## Finding the strain along [110] under uniaxial stress that gives TaNb3B4 (Pm-3m) a target density

Target: a density of 8.599 g/cm³ ± 0.007 g/cm³ for TaNb3B4 (Pm-3m). The setting varied is strain along [110] under uniaxial stress, and each run is an r2SCAN calculation in the unnamed code. The available settings are limited to -1.6, -0.8, 0, +0.8 and +1.6 %.

At -1.6 %, the starting point, the result is 8.633 g/cm³. It is known that stretching a crystal usually lowers its density. As the value at this point was too high, 0 % was chosen next and returned 8.567 g/cm³. The last two runs, joined by a straight line, point to about -0.78 %. Taking the nearest available setting, -0.8 %, gives 8.600 g/cm³. That lies close enough to 8.599 g/cm³, and the search stops after three runs.